**Search over biaxial strain in the (11-20) plane for the mean nearest-neighbour distance of TaB2 (P6/mmm)**

Target: a mean nearest-neighbour distance of 1.94 Å for TaB2 (P6/mmm), within 0.01 Å. Setting varied: biaxial strain in the (11-20) plane. Method: PET-MAD-S 1.6 in UPET. The data set covers -3, -2, -1 and 0 % and no other settings.

At −1 %, the first run gives 1.98 Å.

The last value was too high. It is known that stretching a crystal usually moves its atoms apart. The next run therefore uses −3 %, and the result is 1.94 Å. The target is met within the tolerance. The search ends after two runs.